The goal is a crystal with a longitudinal speed of sound of 5.48 km/s. A deviation of up to 0.08 km/s is accepted. There are 11 crystals that contain antimony to choose from. We calculate them one by one with PBE+D3 in CP2K. The table below gives the volume per atom of every candidate. These values come from earlier calculations.

```
candidate      structure  volume per atom (Å³)
Al3GaSb2As2           Pm                  26.4
GaSb         zinc blende                  29.6
Cs2AgSbBr6         Fm-3m                  36.3
GaBSbAs              R3m                  20.9
Ga4Sb3P            P-43m                  27.3
Al4SbAs3           P-43m                  24.8
Al2SbAs            P-4m2                  26.4
LiSbTe2             R-3m                  28.2
Al3Sb2As           I-4m2                  27.5
Al4SbAs3            Amm2                  24.8
Al3SbAsP            P3m1                  24.3
```

The choice follows a trend seen in earlier results for crystals that contain antimony. Those with a larger volume per atom mostly have a lower longitudinal speed of sound.

First comes Al3SbAsP. Its result is 5.75 km/s.

Too high. The next candidate should have a larger volume per atom. Al4SbAs3 (P-43m), at 24.8 Å³, gives 5.50 km/s.

This is the crystal that was sought.